Which pressure gives SiSnPb2Sb4 (I-4) the wanted lattice parameter c

The task was to set the pressure so that SiSnPb2Sb4 (I-4) had a lattice parameter c of 6.4631 Å, within 0.0100 Å. Calculations with optB88-vdW in SIESTA answered it. Runs were possible only at 0, 1.5, 3 and 4.5 GPa.

We started at 0 GPa. The result was 6.6016 Å. We had a value that was too high. The physics was clear: pressure usually shortens the lattice parameters. So 3 GPa came next. Its result was 6.4669 Å. That fell within the tolerance. No further run was needed.